### Finding a crystal with the right maximum zone-centre phonon frequency without LO shift among crystals of space group R-3m

Here there are 12 crystals of space group R-3m, and the goal is the one whose maximum zone-centre phonon frequency without LO shift comes to 111 cm⁻¹, within 20 cm⁻¹. Each candidate is calculated separately with PET-OMat-S+D3(BJ), using UPET 0.3.1. Earlier calculations provide the volume per atom for all of the candidates, collected in this table:

```
candidate  volume per atom (Å³)
Sb2S3                    23.858
LuTaO4                   10.873
NaNdS2                   23.532
K2BrCl                   33.015
PbBi6Se10                28.340
Zn3CdCl8                 22.300
LiInCl4                  22.432
Sb2Te2Se                 30.030
Sb2Te3                   31.931
MgGeN2                    9.415
TaVO4                     9.943
Cs2BrCl                  45.190
```

Among earlier results for crystals of space group R-3m, those with a larger volume per atom mostly have a lower maximum zone-centre phonon frequency without LO shift, so that is what guides the choice here.

Beginning with Sb2Te2Se, we get a maximum zone-centre phonon frequency without LO shift of 180 cm⁻¹. The result is too high, so a crystal with a larger volume per atom comes next: K2BrCl, with a volume per atom of 33.015 Å³. It gives 152 cm⁻¹. We're above the target, so we pick Cs2BrCl, whose volume per atom of 45.190 Å³ is larger. That gives 113 cm⁻¹. This is the one we wanted, and the search ends after three runs.